### Pressure and the lattice parameter c of Hf2SnPbO6 (P4/mmm)

PBEsol calculations in VASP locate the pressure that gives Hf2SnPbO6 (P4/mmm) a lattice parameter c of 8.08 Å, within 0.01 Å. The setup permits calculations at 0, 3, 6 and 9 GPa and at no other settings.

The first run, at 0 GPa, gives 8.20 Å.

The current result is too high, and pressure usually shortens the lattice parameters. The search therefore tries 3 GPa next and obtains 8.16 Å.

The straight line through the two latest runs hits the target at about 9.0 GPa. We take 9 GPa, the nearest setting, and obtain 8.08 Å.

This lies within the tolerance around the target of 8.08 Å, so the search stops after three runs.

All runs described so far appear in the table below in the order they were made.

\begin{tabular}{lr}
\hline
pressure (GPa) & c (Å) \\
\hline
0 & 8.20 \\
3 & 8.16 \\
9 & 8.08 \\
\hline
\end{tabular}